# Finding a crystal with a set electron affinity among single layers

We are looking among 14 single layers for one with an electron affinity of 5.076 eV, to within 0.080 eV. Each candidate is calculated separately with r2SCAN+rVV10 in VASP 6.6.1. Keep in mind that the geometries were taken from a PBEsol relaxation done beforehand. Before starting, it helps to have the band gap of each candidate at hand. These values come from earlier calculations:

| candidate | band gap (eV) |
|---|---|
| BiSb3Se6 | 0.80 |
| BiSb3S6 | 0.94 |
| TaReS4 | 1.45 |
| GaTe | 1.85 |
| In2Se3 | 0.74 |
| BiAsN2F2 | 2.81 |
| InS | 2.36 |
| CdCl2 | 4.75 |
| Bi3SbTe6 | 1.14 |
| HfPtSe4 | 0.83 |
| HfSe2 | 0.83 |
| Bi4Se3S3 | 1.29 |
| ZrSn2S6 | 1.32 |
| ZrSnS4 | 1.66 |

For single layers, earlier results show an electron affinity that is mostly smaller where the band gap is larger. We let this guide which candidate to try.

For TaReS4, the first candidate, the electron affinity is 4.444 eV. Too low. The next candidate is In2Se3, with a smaller band gap of 0.74 eV, and it gives 5.797 eV. A linear estimate from the last two results points to a band gap of about 1.12 eV. The closest remaining candidate is Bi3SbTe6, at 1.14 eV. It gives 4.268 eV. Fitting a straight line to the last two results gives an estimated band gap of 0.93 eV. BiSb3S6, at 0.94 eV, is the best match left. It yields 5.072 eV. That is within the tolerance, so this is the crystal we were looking for.